Finding the biaxial strain in the (11-20) plane that gives Al3Sb2As (P3m1) a chosen minimum optical phonon frequency

The question is which biaxial strain in the (11-20) plane brings the minimum optical phonon frequency of Al3Sb2As (P3m1) to 50.2 cm⁻¹, within 0.6 cm⁻¹. Runs with PET-MAD-S 1.6+D3(BJ) in UPET 0.3.1 are used to find it. Only the settings -3, -1.5, 0, +1.5 and +3 % are accessible in the calculations.

The first run, at 0 %, gives 47.0 cm⁻¹. The result lies below the target. To find the direction, a second run follows at −1.5 %, giving 43.4 cm⁻¹. A linear estimate puts the target at roughly +1.3 %. The nearest setting, +1.5 %, gives 48.9 cm⁻¹.

The direction was correct, but the step was too short. At +3 %, the result is 50.3 cm⁻¹. This value is within the tolerance. The search ends after four runs. An interpolation between the runs places the exact value of 50.2 cm⁻¹ at about +2.89 %.